At which biaxial strain in the (0001) plane does the volume per atom of ZrTiVN (P-6m2) reach 13.43 Å³, within 0.03 Å³? I answer this with PET-OMAD-S calculations in UPET. Only the settings -3, -2, -1 and 0 % can be calculated here.

The run at 0 % comes first and gives 13.97 Å³. Because stretching a crystal usually gives it more volume and the current value is too high, the next setting to try is -2 %. It gives 13.61 Å³.

From a straight line through the last two points, the target should lie at about -3.0 %. The closest setting I can use is -3 %, and it gives 13.44 Å³. This result is within the tolerance, which ends the search after three runs.